The question is this. Which of 11 crystals that contain calcium has a band gap of 1.06 eV, within 0.20 eV? The band gap is calculated for one candidate at a time, with HSE03 in VASP. Each structure had first been relaxed with a different method, PBEsol. For every candidate, the mean atomic mass is already known. The table lists it.

```
candidate,structure,mean atomic mass (u)
Sr2CaGa3Si3H3,R3,42.65
Ca3SbN,Pm-3m,51.20
Ca2VBO6,R3,23.79
SrCaTi2O6,Fm-3m,31.94
Ca3PbO,Pm-3m,68.69
Ca2ScTaO6,P4/mmm,40.21
SrCaZr2O6,Fm-3m,40.61
Ca2SiGeSn2O10,C2,36.14
CaZnSe2,P3m1,65.85
BaCaTi2O6,Fm-3m,36.91
CaMg2Sb2,P-3m1,66.44
```

Earlier results for crystals that contain calcium show a pattern. Those with a higher mean atomic mass mostly have a smaller band gap. This guides the choice of candidates. We begin with Ca2SiGeSn2O10. The result is 4.53 eV. This is too high. The next candidate should have a higher mean atomic mass. We take Ca3PbO, with a mean atomic mass of 68.69 u. It gives 0.24 eV. On a linear estimate, the target corresponds to a mean atomic mass of about 62.47 u. The nearest remaining candidate is CaZnSe2, with a mean atomic mass of 65.85 u. It yields 2.19 eV. A straight line through the last two results puts the target at a mean atomic mass of about 67.50 u. Of the remaining candidates, CaMg2Sb2 comes nearest, at 66.44 u. It gives 1.15 eV. This crystal meets the requirement, and the search ends.